Target: an electron affinity of 2.890 eV for Al2O3 (C2/m), with a tolerance of 0.010 eV. The setting to vary is the thickness of a film with (100) faces, and the calculations use LDA in Quantum ESPRESSO 7.5. The settings available for the runs are 5.7, 11.4, 17 and 22.7 Å, and no others.

Run one is at 11.4 Å. It gives 2.686 eV. This falls short of the target. A second run at 17 Å shows how the value responds, giving 2.626 eV. The last step went the wrong way, so the next run is on the other side, at 5.7 Å. It gives 2.890 eV. That is within the tolerance, and the search ends after three runs.